### Finding the share of As replaced by Sb at which GaIn4As5 (Imm2) reaches a target lattice parameter b

For GaIn4As5 (Imm2), we look for the share of As replaced by Sb that gives a lattice parameter b of 22.8564 Å within 0.0800 Å. Each run is a calculation with r2SCAN in VASP. Only the settings 0, 40, 60, 80 and 100 % can be used in the calculations.

At 0 %, the calculation yields 21.2975 Å.

An extreme setting was tried first. Its result falls short of the target, which leaves settings on one side only. Next: 40 %, with 21.9793 Å.

A linear estimate from the last two runs places the target near 91 %. We therefore run at 100 %, the closest setting available, and obtain 22.8951 Å.

The result falls within the tolerance, and the search stops after three runs.